## The volume per atom of MgZnSeS (P3m1) versus the biaxial strain in the (0001) plane, and where it meets the target

Here the goal is a volume per atom of 22.0 Å³ for MgZnSeS (P3m1), within 0.1 Å³, and the setting to vary is biaxial strain in the (0001) plane. All runs use PET-OMAD-S in UPET 0.3.1. Keep in mind that calculations could only be done for -1.5, 0, +1.5 and +3 %.

I began at 0 % and got 22.5 Å³.

The value so far is too high. Since stretching a crystal usually gives it more volume, the next setting to try is −1.5 %, which gave 22.0 Å³.

That matches 22.0 Å³ within tolerance, so the search is done.